Calculations with PBEsol in the unnamed plane-wave code are used to find at which biaxial strain in the (0001) plane the c-axis product of resistivity and mean free path of YB2 (P6/mmm) equals 14.38 ×10⁻¹⁶ Ω m², within 0.03 ×10⁻¹⁶ Ω m². Calculations are available only at -3.6, -2.4, -1.2 and 0 %.

The first run, at -2.4 %, gives 13.72 ×10⁻¹⁶ Ω m². This is below the target. One run does not show which way to go, so a second run is made at 0 %. It gives 14.36 ×10⁻¹⁶ Ω m². That is close enough to the target of 14.38 ×10⁻¹⁶ Ω m², and the search stops here.